This section describes a search for the pressure at which the calculated mean nearest-neighbour distance of In2TeSe (R3m) equals 2.6956 Å within 0.0040 Å. All runs used LDA as implemented in CP2K. Runs are available at 0, 2, 4 and 8 GPa and at no other settings.

Starting at 0 GPa, we obtain 2.7205 Å. Because pressure usually brings the atoms closer together, a result that is too high points towards 2 GPa. The calculation at that setting gives 2.6951 Å. This meets the target within the tolerance, and the search is therefore complete.